In this exercise we ask at which biaxial strain in the (0001) plane the mean nearest-neighbour distance of AlW3C2 (P6_3/mmc) reaches 2.222 Å, within 0.001 Å. We answer it with LDA calculations in GPAW 26.7.0. Only the settings 0, +0.75, +1.5 and +2.25 % are open to us, so we work with these.

We start at 0 %. The result is 2.209 Å. The value so far is too low. Since stretching a crystal usually moves its atoms apart, the next setting should be +1.5 %. It gives 2.217 Å. A linear estimate from the last two runs puts the target at roughly +2.44 %. The nearest setting we can use is +2.25 %, which gives 2.221 Å. This meets the target of 2.222 Å within the tolerance, which took three runs in all.